Selecting among crystals that contain chlorine by Young's modulus

One candidate at a time, SevenNet-0+D3(BJ) calculations in SevenNet give the Young's modulus of 11 crystals that contain chlorine, until one reaches 59.0 GPa within 2.0 GPa. Earlier calculations give the volume per atom of each candidate, listed below.

```
candidate      structure  volume per atom (Å³)
BeBrCl              Ima2                 24.78
Ti2BrN2Cl           Pmm2                 17.07
Bi2S2ICl          Pmn2_1                 27.39
Li3Cl2F           I4/mmm                 13.88
CaZnCl4             P2/m                 24.24
ZrHf2TiCl16           P1                 26.06
ZnCdCl4             P2/m                 23.60
Hf2Ti2BrN4Cl3         Pm                 18.36
Bi4BrCl3O4          Amm2                 19.12
Cu2WP2Cl2           Fmm2                 21.87
CaMgCd2Cl8          P2/m                 24.94
```

The choice of candidate follows a trend from earlier results for crystals that contain chlorine: where the volume per atom is larger, the Young's modulus is mostly lower.

First calculated is ZrHf2TiCl16. Its Young's modulus comes out as 17.0 GPa.

With the value too low, Ti2BrN2Cl follows, with a smaller volume per atom of 17.07 Å³. It yields 67.1 GPa.

Linear estimate from the last two results: a volume per atom of about 18.52 Å³. Nearest candidate left: Hf2Ti2BrN4Cl3, with 18.36 Å³, giving 59.8 GPa.

This crystal is the one that was looked for, and the search ends after three runs.